Looking for the biaxial strain in the (100) plane that gives Sr2TiSnO6 (I4/m) the wanted maximum zone-centre phonon frequency without LO shift

Looking for the biaxial strain in the (100) plane that puts the maximum zone-centre phonon frequency without LO shift of Sr2TiSnO6 (I4/m) at 812 cm⁻¹ to within 1 cm⁻¹, using PBEsol calculations in VASP. The available settings are limited to -1.5, -1, -0.5 and 0 %, and the answer must be sought among these.

First run at -0.5 %: 793 cm⁻¹. That is too low, and one run doesn't show which way to go, so we tried -1 % next. It gives 802 cm⁻¹. Drawing a straight line through the last two points puts the target near -1.56 %. So next is -1.5 %: 812 cm⁻¹. That matches 812 cm⁻¹ within the tolerance. Search finished.